At which biaxial strain in the (001) plane does the band gap of GeO2 (rutile) reach 1.254 eV, within 0.010 eV? PBEsol calculations in GPAW answer this. The set of possible settings consists of -1.6, -0.8, 0, +0.8 and +1.6 % and nothing in between.

We begin with -0.8 %. The result is 1.396 eV.

This exceeds the target, and one point cannot tell the direction. A second run at +0.8 % gives 1.252 eV.

The result meets the target 1.254 eV within the tolerance, and we stop here after two runs.